We look for the biaxial strain in the (001) plane that brings the density of ZrTiGe2 (Amm2) to 7.16 g/cm³, with a tolerance of 0.01 g/cm³, using LDA calculations in GPAW 26.7.0. Calculations can only be run at the following settings: -2, -1, 0, +1 and +2 %.

The first calculation is made at 0 % and gives 7.09 g/cm³.
At this stage the value is too low. We know that stretching a crystal usually lowers its density, so we move to -1 % and obtain 7.16 g/cm³.
As this falls within the tolerance, we stop the search, having made two runs in total.